# V2O5 (Pmmn): finding the biaxial strain in the (100) plane that gives the wanted effective electron mass

This report tracks a search: we vary the biaxial strain in the (100) plane for V2O5 (Pmmn) until its effective electron mass reaches 2.740 mₑ within 0.005 mₑ, calculating with PBEsol in VASP. At present the workflow accepts just the settings -0.5, 0, +0.5 and +1 %.

The first run, at 0 %, gives 2.663 mₑ. Since the value is too low and one point gives no direction, we make a second run at −0.5 %. It yields 2.648 mₑ.

The last step goes the wrong way, so we turn to +0.5 %, on the other side. It gives 2.690 mₑ. The change goes the right way but does not reach the target yet. A run further on, at +1 %, gives 2.740 mₑ. This is within the tolerance, so the search ends.

The next table summarizes all runs described above, in the order in which we carried them out.

| strain (%) | electron mass (mₑ) |
|---|---|
| 0 | 2.663 |
| −0.5 | 2.648 |
| 0.5 | 2.690 |
| 1 | 2.740 |